We sought the strain along [010] under uniaxial stress at which the uniaxial stress of ReMoSeS3 (Pmm2) reached −0.4 GPa to within 0.1 GPa, using rev-vdW-DF2 calculations in VASP. Only the settings -1.6, -0.8, +0.8 and +1.6 % were accessible to the calculations.

Starting at +1.6 %, we obtained 0.7 GPa. Because more stretching needs more tensile stress, and the value so far was too high, we moved to +0.8 %. It gave 0.4 GPa. A linear estimate from the last two runs put the target near −1.33 %, so we ran at −1.6 %, the closest setting available. It gave −1.0 GPa. A straight line through the last two runs reached the target at about −0.57 %. The nearest available setting was −0.8 %, which gave −0.4 GPa. This met the target of −0.4 GPa within the tolerance after four runs in total.